**Zr3N2O3 (Cmcm): setting the uniaxial stress by means of the strain along [001] under uniaxial stress**

To determine the strain along [001] under uniaxial stress at which Zr3N2O3 (Cmcm) attains a uniaxial stress of -1.13 GPa, within 0.20 GPa, a series of PET-OMAD-S calculations was carried out in UPET. Calculations are available only at -1, -0.5, +0.5 and +1 %, so the search is confined to these settings.

A first run at +1 % produces 2.45 GPa.

Because more stretching needs more tensile stress, a result that is too high points to the side of the range where -0.5 % lies, and the run at that setting gave -1.20 GPa.

This lies within the tolerance, and the search ended there.